Matching a desired substitution energy within a set of nitrogen-doped crystals

This search goes through 8 nitrogen-doped crystals to find one with a substitution energy of 4.122 eV within 0.200 eV. The calculations use MACE-MPA-0 in MACE, one crystal at a time. Previous calculations have established the change in volume per atom of each candidate. These values are collected here.

| candidate | crystal structure | defect | change in volume (%) |
|---|---|---|---|
| Ta4NbC5 | C2/m | N-doped, cell of 30 atoms | −0.136 |
| RhIr3O8 | Cmmm | N-doped, cell of 24 atoms | 0.171 |
| HfIrRu2O8 | Immm | N-doped, cell of 24 atoms | 0.354 |
| Zr3TaAl2C2 | P3m1 | N-doped, cell of 32 atoms | −0.760 |
| MgSeO | R3 | N-doped, cell of 24 atoms | 1.116 |
| TiO2 | Pbcn | N-doped, cell of 24 atoms | 0.569 |
| ScS | rock salt | N-doped, cell of 32 atoms | −1.794 |
| ZrTa4C5 | I4/m | N-doped, cell of 30 atoms | −0.202 |

Earlier results for nitrogen-doped crystals show that those with a larger change in volume per atom mostly have a higher substitution energy. This guides the choice of the next candidate. We start with N-doped Ta4NbC5, which gives −0.761 eV. This is too low, so a crystal with a larger change in volume per atom is next: N-doped TiO2, whose change in volume per atom is 0.569 %. It gives 4.361 eV. Following a straight line through the last two results, the target should lie near a change in volume per atom of 0.536 %. The closest remaining candidate, N-doped HfIrRu2O8 at 0.354 %, gives 3.473 eV. According to the search rule and the results of the three runs made so far, the wanted change in volume per atom lies between 0.354 % and 0.569 %. None of the crystals not yet tried lies in that range. The search therefore ends without a match, the closest result being that of N-doped TiO2 at 4.361 eV.